The question is which biaxial strain in the (110) plane brings the density of TiO2 (rutile) to 4.15 g/cm³, within 0.01 g/cm³. Each run uses rigid-ion Morse in LAMMPS 22 Jul 2025. The search is limited to runs at -1.2, 0, +1.2 and +2.4 %.

The first run, at 0 %, gives 4.22 g/cm³. The current value is too high. As stretching a crystal usually lowers its density, the search steps to +2.4 % and obtains 4.08 g/cm³. The last two runs, joined by a straight line, point to about +1.2 %. +1.2 % is the closest available and gives 4.15 g/cm³. That meets the target of 4.15 g/cm³ within tolerance. The search stops here, after three runs.